Task: tune the pressure until KAlMo2O8 (P-3m1) has a change in volume per atom of −12.9 %, within 0.4 %. All runs are PET-OMat-S in UPET. The available settings are limited to 1.5, 3, 4.5 and 6 GPa, and the answer must be sought among these.

We started at 4.5 GPa and got −11.0 %. Above target. A second run at 1.5 GPa should show the direction. It gives −5.1 %. The linear estimate says about 5.5 GPa. We ran the nearest available setting, 6 GPa, and got −13.1 %. That is within the tolerance, so the search stops here after three runs.

The table below collects the runs above, oldest first.

```
pressure (GPa)  change in volume (%)
4.5                            −11.0
1.5                             −5.1
6                              −13.1
```